This brief looks for the pressure at which ZnCd2S3 (Imm2) has a static permittivity of 8.39, to within 0.04. The calculations use r2SCAN+D4 and are run with the unnamed plane-wave code. For reference, the available settings are 0, 1.5, 3 and 6 GPa, and no others.

Starting at 0 GPa, the calculation gives 8.90.

A value above the target at the outermost setting leaves settings on one side only. The next, 1.5 GPa, yields 8.64.

From the last two runs, a linear estimate gives roughly 2.9 GPa. The next run is at 3 GPa, the nearest available setting, with a result of 8.42.

This falls within the tolerance, so the search is complete.